# Finding the thickness of a film with (100) faces that gives RuPb2 (rutile) a chosen surface energy

The question is this. At which thickness of a film with (100) faces does the surface energy of RuPb2 (rutile) reach 0.91 J/m², within 0.01 J/m²? We answer it with calculations using PBEsol in GPAW. Only a fixed set of settings can be run: 6.7, 10.1, 13.5 and 16.8 Å.

A first calculation at 10.1 Å gives 1.04 J/m². That is too high. One run does not show which way to go, so a second run follows at 16.8 Å. It gives 1.07 J/m². The last change went the wrong way. The next setting, 6.7 Å, lies on the other side and yields 0.91 J/m². The result lies within the tolerance, so no further runs are needed.